Of 11 crystals of space group P6_3/mmc, one is sought whose density comes to 7.4 g/cm³, within 0.3 g/cm³. Each candidate is calculated in turn with PBEsol in GPAW. For each candidate, the mean atomic mass is already available:

| candidate | mean atomic mass (u) |
|---|---|
| Nb3Sn | 99 |
| CrNiGe | 61 |
| C | 12 |
| KCuAs | 59 |
| LiAlGa | 35 |
| ZnO | 41 |
| Nb2CrCo3 | 69 |
| Zr2Al | 70 |
| Ga2InAu2 | 130 |
| SrReH9 | 26 |
| NiPtGe | 109 |

Among crystals of space group P6_3/mmc, a higher mean atomic mass has mostly gone with a higher density in earlier results, and the search uses this as a guide.

Starting with LiAlGa, the result is 3.4 g/cm³. Since the value lies below the target, Nb2CrCo3 is chosen next for its higher mean atomic mass of 69 u. It yields 9.2 g/cm³. By a linear estimate, the target lies at a mean atomic mass of about 58 u. The next candidate is KCuAs, nearest at 59 u, with a result of 4.0 g/cm³. The result is too low. A crystal with a higher mean atomic mass follows, CrNiGe at 61 u, and gives 8.4 g/cm³. After four runs, no crystal has been found. The results and the guiding rule place the mean atomic mass of the wanted crystal between 59 u and 61 u. None of the remaining candidates has a mean atomic mass in this interval. The nearest value, 8.4 g/cm³, belongs to CrNiGe.